It was to be found which of 13 crystals that contain aluminium reaches a band gap of 6.25 eV, within 0.20 eV. For this, the candidates were calculated one at a time with HSE03, using the unnamed plane-wave code. Structural relaxation had been carried out beforehand with r2SCAN. For each candidate, the mean atomic mass, which was known beforehand, is given in the following table.

| candidate | mean atomic mass (u) |
|---|---|
| AlGaPN (P3m1) | 35 |
| BaTiAl2O6 (R32) | 34 |
| AlIn6As7 (Cm) | 89 |
| TaAlO4 (Cmc2_1) | 45 |
| Sr2NbAlO6 (P4/mmm) | 39 |
| AlGaSb4N6 (Cm) | 56 |
| AlGa2In3P6 (Cm) | 58 |
| Al3NiPtRu (P4mm) | 73 |
| Sc2AlInO6 (R3) | 33 |
| ZrAl2O5 (Cmcm) | 28 |
| LaZrAlPbO6 (F-43m) | 56 |
| Al2Cd3SnO8 (Cm) | 46 |
| AlGaSbN (P3m1) | 58 |

The candidates were chosen with the help of earlier results for crystals that contain aluminium, in which a higher mean atomic mass mostly goes together with a smaller band gap.

The first calculation was done for TaAlO4 and gave a band gap of 4.66 eV.

To bring the result up, Sc2AlInO6 was taken next, as its mean atomic mass of 33 u is lower. It gave 5.28 eV.

Too low, so the search moved to a lower mean atomic mass, choosing ZrAl2O5 at 28 u. It gave 6.20 eV.

The target of 6.25 eV is met within the tolerance, so this crystal is the one that was sought.